**Determination of the pressure that yields a prescribed mean nearest-neighbour distance in ZrTiO4 (R-3m)**

For ZrTiO4 (R-3m), the pressure giving a mean nearest-neighbour distance of 2.047 Å within 0.002 Å is searched for, using PBEsol as implemented in VASP. The settings considered here are restricted to 0, 5, 10 and 20 GPa.

A first calculation at 0 GPa gives 2.070 Å.

It is known that pressure usually brings the atoms closer together. With the current value too high, the calculation was therefore repeated at 5 GPa, which yielded 2.059 Å.

A linear estimate from the last two runs places the target near 10.5 GPa. The closest setting available is 10 GPa, and it yields 2.048 Å.

The target is thus reached within the tolerance, and the search was completed after three runs.